Which of 15 crystals that contain mercury has an effective hole mass of 0.23 mₑ, within 0.03 mₑ? To find out, we calculate the effective hole mass with r2SCAN in GPAW for one candidate after another. We already have the band gap of every candidate from earlier calculations. These values are:

| candidate | band gap (eV) |
|---|---|
| Zn2CdHg2S5 (Imm2) | 1.033 |
| Ca2HgC3N6 (C2/m) | 2.022 |
| Zn5HgS6 (P3m1) | 1.431 |
| Hg3PbSe4 (P-43m) | 0.506 |
| Cd4HgTe5 (Imm2) | 0.797 |
| Na4Zn3HgAs4 (I-42m) | 0.476 |
| ZnHgSe2 (P-4m2) | 0.410 |
| Ga2HgS4 (Ama2) | 1.055 |
| Mg5Hg3SeS7 (P3m1) | 1.019 |
| MgCdHgTe3 (P3m1) | 0.789 |
| Zn5HgTe6 (P3m1) | 0.968 |
| ZnCdHgSe3 (P3m1) | 0.426 |
| ZnHg2S3 (P3m1) | 0.440 |
| ZnHgS2 (R3m) | 0.825 |
| CsYHgSe3 (Cmcm) | 1.909 |

The choice is guided by what earlier results show for crystals that contain mercury: where the band gap is larger, the effective hole mass is mostly larger as well.

We start with Mg5Hg3SeS7. Its effective hole mass is 0.48 mₑ. The value is too high, which points to a smaller band gap. The next choice, MgCdHgTe3 at 0.789 eV, yields 0.22 mₑ. So this is the crystal that was looked for, and no further candidates need to be checked.